Among 16 crystals that contain selenium, which one has a minimum direct gap of 1.33 eV, to within 0.10 eV? Candidates are calculated one after the other with HSE06@PBE in GPAW 26.7.0. Prior to these calculations, all structures were relaxed with PBE.

For all candidates, the mean atomic mass is available in advance. The values are as follows.

\begin{tabular}{lrr}
\hline
candidate & structure & mean atomic mass (u) \\
\hline
NaLuSe2 & R-3m & 88.98 \\
Zn2Pb4Te5Se & Pm & 139.71 \\
OsTeSe & Pmn2\_1 & 132.27 \\
Zn3Cd3Se2S4 & P3m1 & 68.30 \\
AlAgSe2 & I-42d & 73.20 \\
Zn3Te2Se & P3m1 & 88.39 \\
Cd4SeS3 & P-43m & 78.10 \\
Zn3SeS2 & P3m1 & 56.54 \\
Na3NbSe4 & I-43m & 59.72 \\
Pb6Te2SeS3 & P2/m & 139.46 \\
Te5Se & C2 & 119.50 \\
SiSe2 & I-42d & 62.01 \\
Cd5Te3Se2 & Cm & 110.28 \\
Zn4Te2SeS & P3m1 & 78.47 \\
Pb6TeSe3S2 & Cm & 139.32 \\
ZnIn2Se4 & I-42m & 87.27 \\
\hline
\end{tabular}

Among crystals that contain selenium, a higher mean atomic mass has mostly been found together with a smaller minimum direct gap in earlier results, and the search is directed accordingly. The first candidate is Zn3Cd3Se2S4, whose minimum direct gap comes out as 1.52 eV. Since the result exceeds the target, the next candidate should have a higher mean atomic mass. AlAgSe2, at 73.20 u, is selected and yields 2.11 eV. Against the expected trend, AlAgSe2 lies further from the target than before. The mean atomic mass evidently does not determine the result alone, and the search proceeds. Being above the target, this result points to a crystal with a higher mean atomic mass. NaLuSe2, whose mean atomic mass is 88.98 u, gives 3.81 eV. The result for NaLuSe2 moved away from the target, contrary to the rule of thumb, which shows that the mean atomic mass is not the only factor. The search continues. Being above the target, this result points to a crystal with a higher mean atomic mass. Zn2Pb4Te5Se, whose mean atomic mass is 139.71 u, gives 1.39 eV. This is the crystal that was sought, and the search concludes here.